Calculations with SevenNet-0 in SevenNet are used to find, among 8 films with (101) faces that contain oxygen, one with a surface energy of 1.8 J/m² within 0.1 J/m². Each calculation treats a single candidate.

The following table lists the candidates together with their mean nearest-neighbour distance, taken from earlier calculations.

```
candidate,crystal structure,film,mean nearest-neighbour distance (Å)
Ce2BiO2(101),I4/mmm,3.8 Å,2.40
CuO(101),P4_2/mmc,10.1 Å,1.90
Ba2LuCu3O6(101),P4/mmm,7.2 Å,2.03
SiO2(101),rutile,11.3 Å,1.70
Bi2SeO2(101),I4/mmm,7.5 Å,2.36
LaCuSbO(101),P4/nmm,7.6 Å,2.40
ZrGeO4(101),I4_1/a,13.3 Å,1.84
La2BiO2(101),I4/mmm,7.7 Å,2.44
```

Earlier results for films with (101) faces that contain oxygen show that those with a larger mean nearest-neighbour distance mostly have a lower surface energy. This guides the choice of the next candidate.

La2BiO2(101) is calculated first and gives 0.5 J/m². The value lies below the target. Choosing a smaller mean nearest-neighbour distance, the next candidate is SiO2(101) at 1.70 Å, giving 1.8 J/m². With this result the search among the crystals is complete, after two runs.